### The biaxial strain in the (001) plane at which LaHO2 (P2_1/m) reaches a desired mean nearest-neighbour distance

To find where the mean nearest-neighbour distance of LaHO2 (P2_1/m) comes to 1.6755 Å, within 0.0010 Å, we vary the biaxial strain in the (001) plane and calculate each setting with r2SCAN in VASP. Each candidate setting must come from this list: -4.5, -3, -1.5 and 0 %.

The search opens at -4.5 % with a result of 1.6566 Å. The value so far is too low. Since stretching a crystal usually moves its atoms apart, the next run moves to -1.5 %, which gives 1.6750 Å. This one is within the tolerance, and the search finishes.